Screening crystals of two elements for a given effective hole mass

I went looking among 11 crystals of two elements for one with an effective hole mass of 1.5 mₑ (tolerance 0.1 mₑ), running VASP 6.6.1 with SCAN on one candidate after another. From earlier calculations, the band gap of each candidate is already known:

```
candidate           band gap (eV)
AlSb (zinc blende)           1.39
SnO2 (I4_1/amd)              2.24
SrTe (rock salt)             2.13
GaN (wurtzite)               2.23
PbSe (rock salt)             0.57
Si13Sn (R3)                  0.82
AlAs (zinc blende)           1.75
TiO2 (Pbcn)                  3.05
SiO2 (I4_1/amd)              7.16
BaCl2 (fluorite)             6.08
Si5Ge7 (Pm)                  0.58
```

For crystals of two elements, previous results suggest that a larger band gap tends to mean a larger effective hole mass, and I picked candidates accordingly.

I began with SiO2 and found an effective hole mass of 2.4 mₑ. The result exceeded the target, and a candidate with a smaller band gap was chosen, TiO2 at 3.05 eV. This gave 1.5 mₑ. So this one fits, and I did not need to look further.